The aim here is to find the pressure that gives RbN3 (P4/mmm) a mean nearest-neighbour distance of 1.61 Å, within 0.01 Å. All runs use PBEsol, in Quantum ESPRESSO 7.5. Values can be obtained at 0, 4, 8 and 12 GPa, but not in between.

At 8 GPa, the first run gives 1.59 Å. The next run uses 4 GPa and gives 1.61 Å. This choice follows from the last result, which was too low, and from the fact that pressure usually brings the atoms closer together. With this, the target is reached. Two runs were needed in total.